## The density of SrBi2O6 (P-31m) versus the strain along [0001] under uniaxial stress, and where it meets the target

To find the strain along [0001] under uniaxial stress at which the density of SrBi2O6 (P-31m) comes to 6.798 g/cm³ (within 0.010 g/cm³), I ran PBEsol calculations in VASP 6.6.1. Keep in mind that calculations could only be done for -3, -1.5, 0, +1.5 and +3 %.

The first run, at 0 %, gives 6.929 g/cm³. So far the result is too high, and stretching a crystal usually lowers its density. That points to +3 %, and running it gave 6.798 g/cm³. That matches 6.798 g/cm³ within tolerance, so the search is done.